# Finding the pressure at which MnSe (rock salt) reaches a target volume per atom

For MnSe (rock salt), we look for the pressure that brings the volume per atom to 19.088 Å³, allowing a deviation of 0.070 Å³, and we do so by running PBE calculations in the unnamed code. The calculations, however, can be carried out only at 0, 2, 4 and 6 GPa, so any answer has to come from among these settings.

The first run, at 0 GPa, gives 19.660 Å³. So far the result is too high. Physics tells us that pressure lowers the volume per atom, and following that hint we move to 4 GPa, where the value comes out at 18.632 Å³. If we draw a straight line through the last two results, it meets the target at roughly 2.2 GPa. We therefore run at 2 GPa, the closest setting available, and obtain 19.113 Å³. This meets the target of 19.088 Å³ within the tolerance, which brings the search to an end.

For reference, the runs discussed above are gathered in the following table in the order in which they were made.

| pressure (GPa) | volume per atom (Å³) |
|---|---|
| 0 | 19.660 |
| 4 | 18.632 |
| 2 | 19.113 |